This search looked for the thickness of a film with (110) faces that gave ZnS (zinc blende) a minimum direct gap of 3.253 eV, within 0.003 eV. The minimum direct gap was calculated with LAK, using VASP. For the geometry, structures that had previously been relaxed with r2SCAN were used. For this question, the available settings were 3.9, 7.7, 11.6 and 15.4 Å, and each run used one of these values.

The first run, at 7.7 Å, gave 3.273 eV. The value was above the target. Since one run could not show the direction, a second run was made at 11.6 Å, which gave 3.251 eV. As this was close enough to 3.253 eV, the search was finished.